**The minimum direct gap as a selection criterion for crystals that contain nitrogen**

The task is to find, among 10 crystals that contain nitrogen, one with a minimum direct gap of 6.50 eV ± 0.10 eV. Candidates are calculated one after another with HSE06@PBE in GPAW. Structural relaxation was not part of these runs. It had been done before, with LDA. As a guide, the mean atomic mass of each candidate, already known, is listed in the following table.

```
candidate  structure  mean atomic mass (u)
Zr5SiN8          I-4                  42.6
Cs2Cd3SN2     P6/mmm                  82.9
Hf3Si3N8          R3                  52.3
GaNO4         P3_121                  24.6
GaIn3N4       P6_3mc                  58.8
GaAlN2         P-4m2                  31.2
Al4InBN6        P3m1                  26.5
ZrSi5N8           Pm                  24.6
Os2P2NF           Pc                  79.2
GaB2PN2         P3m1                  25.1
```

A guide for the search comes from earlier results for crystals that contain nitrogen. Within this group, a higher mean atomic mass mostly goes with a smaller minimum direct gap. Starting with Al4InBN6, the calculated minimum direct gap is 2.62 eV. Because the last result falls short of the target, GaNO4 is taken next for its lower mean atomic mass of 24.6 u. Its result is 6.54 eV. This meets the target: GaNO4 gives 6.54 eV. In all, two runs were needed.